Longitudinal speed of sound across crystals that contain gallium and the search for a target value

Among 8 crystals that contain gallium, I looked for one with a longitudinal speed of sound of 5.478 km/s to within 0.100 km/s. The calculations were done with PBE+rVV10L in VASP, one candidate at a time. Below, each candidate is listed with its mean atomic mass, which was known beforehand.

```json
[
  {"candidate": "Sc3GaC", "structure": "Pm-3m", "mean atomic mass (u)": 43.32},
  {"candidate": "GaN", "structure": "zinc blende", "mean atomic mass (u)": 41.87},
  {"candidate": "Sc3GaSi", "structure": "Pm-3m", "mean atomic mass (u)": 46.54},
  {"candidate": "GaP", "structure": "zinc blende", "mean atomic mass (u)": 50.35},
  {"candidate": "Sc3GaGe", "structure": "Pm-3m", "mean atomic mass (u)": 55.44},
  {"candidate": "GaSb", "structure": "zinc blende", "mean atomic mass (u)": 95.74},
  {"candidate": "GaAs", "structure": "zinc blende", "mean atomic mass (u)": 72.32},
  {"candidate": "Ga2AsP", "structure": "P-4m2", "mean atomic mass (u)": 61.34}
]
```

Earlier results for crystals that contain gallium show that those with a higher mean atomic mass mostly have a lower longitudinal speed of sound, so I used that to guide the choice.

First came Sc3GaC. Its longitudinal speed of sound came out at 7.402 km/s.

The result lies above the target. The next candidate was GaAs, with a higher mean atomic mass of 72.32 u, and it gave 4.793 km/s.

A linear estimate from the last two results points to a mean atomic mass of about 64.71 u. I took Ga2AsP, the nearest of those left with 61.34 u, and got 5.352 km/s.

A straight line through the last two results puts the target at a mean atomic mass of about 58.87 u. Of the candidates left, Sc3GaGe comes nearest, at 55.44 u, and it gave 5.462 km/s.

Since that is close enough to 5.478 km/s, this crystal is the one the search was meant to find, and the search ends after four runs.